Using PET-OMAD-S in UPET 0.3.1, we calculate the elastic constant C12 of 12 crystals of space group R3m one by one until one reaches 99 GPa within 1 GPa.

Earlier calculations have already provided the mean nearest-neighbour distance of every candidate:

| candidate | mean nearest-neighbour distance (Å) |
|---|---|
| Zn3CdHgS5 | 2.37 |
| GeSnTeS | 2.79 |
| Zn4CdSe4S | 2.42 |
| VGe2Sb | 2.57 |
| ZrSi4C5 | 1.92 |
| Al2Ga5As4P3 | 2.40 |
| InBSbAs | 2.27 |
| ZnBeTeSe | 2.32 |
| AlIn4Sb3As2 | 2.68 |
| Ga2In5Sb7 | 2.75 |
| SiGe9 | 2.44 |
| Al3Ga2Sb4As | 2.59 |

Earlier results for crystals of space group R3m show that those with a larger mean nearest-neighbour distance mostly have a lower elastic constant C12. This guides the choice. The first candidate is InBSbAs, with an elastic constant C12 of 39 GPa. The result is below the target, so the next candidate has a smaller mean nearest-neighbour distance. ZrSi4C5, at 1.92 Å, gives 99 GPa. This is the crystal that was looked for, and the search ends.